One of 12 crystals of two elements is wanted with a density of 12.0 g/cm³, within 0.5 g/cm³. Candidates are calculated one at a time with PBEsol, using the unnamed code.

The mean atomic mass of all candidates is already available and is shown below.

```
candidate,structure,mean atomic mass (u)
LaSn3,Cu3Au type,124
Al5Fe3,P4/mmm,38
Ta4Cu3,P6/mmm,131
NbPt3,Cu3Au type,170
Ag3Au,Pmm2,130
PdGe,I-4m2,90
Fe3Pd,Cu3Au type,68
CaS,rock salt,36
V5S4,I4/m,43
TaAl3,I4/mmm,65
Ta3Ir,Pm-3n,184
Rh3Si2,P-3m1,73
```

Among crystals of two elements, the mean atomic mass and the density tend to rise together in earlier results, so a higher mean atomic mass points to a higher density. This helps decide where to look.

The calculation begins with LaSn3 and returns 7.8 g/cm³. Since the value is below the target, the search moves to a crystal with a higher mean atomic mass, namely NbPt3 (170 u), which gives 18.3 g/cm³. Joining the last two results with a straight line points to a mean atomic mass of about 142 u. Among those still untried, Ta4Cu3 (131 u) is nearest, and its result is 14.6 g/cm³. Since the value is above the target, the search moves to a crystal with a lower mean atomic mass, namely Ag3Au (130 u), which gives 12.9 g/cm³. The search closes here with nothing found. The results so far, read together with the rule that guided each choice, place the wanted mean atomic mass between 124 u and 130 u. No candidate left to try lies in that range, and the closest any result came was Ag3Au's 12.9 g/cm³.